Here is how I searched 12 crystals that contain gallium for a band gap of 0.63 eV, within 0.07 eV. The runs used r2SCAN+D4 in VASP, one candidate at a time.

These are the formation energies from earlier calculations, one per candidate.

```
candidate,formation energy (eV/atom)
Ga2TeSe (P6_3mc),-0.519
GaInSb2 (P3m1),-0.180
AlGa4As3N2 (R3m),-0.322
Al2GaInSb4 (P-4m2),-0.210
GaBP2 (P-4m2),-0.282
Ga2SbAs (P3m1),-0.276
Ga2S5 (C2/m),-0.491
GaIn3Te4 (P3m1),-0.433
GaInS2 (P6_3mc),-0.744
Ga2SeS (P-6m2),-0.737
GaSb3Te2Se2S2 (Cm),-0.266
GaSb3Te2S4 (Cm),-0.305
```

Earlier results for crystals that contain gallium show that those with a higher formation energy mostly have a smaller band gap. I used that to pick the next candidate.

The first candidate was Ga2S5. Its band gap came out at 1.66 eV.

That is too high, so I picked a crystal with a higher formation energy: GaInSb2, at -0.180 eV/atom. It gave 0.00 eV.

A straight line through the two latest results hits the target at a formation energy of about -0.298 eV/atom. The best match left is GaSb3Te2S4, at -0.305 eV/atom, and it gave 0.83 eV.

The last two results, on a straight line, call for a formation energy near -0.275 eV/atom. Among the remaining crystals, Ga2SbAs is closest with -0.276 eV/atom. Its result was 0.00 eV.

The result was below the target. So I went to a lower formation energy and chose GaBP2 (-0.282 eV/atom). That gave 0.66 eV.

That matches 0.63 eV within the tolerance. This is the one. It took five runs.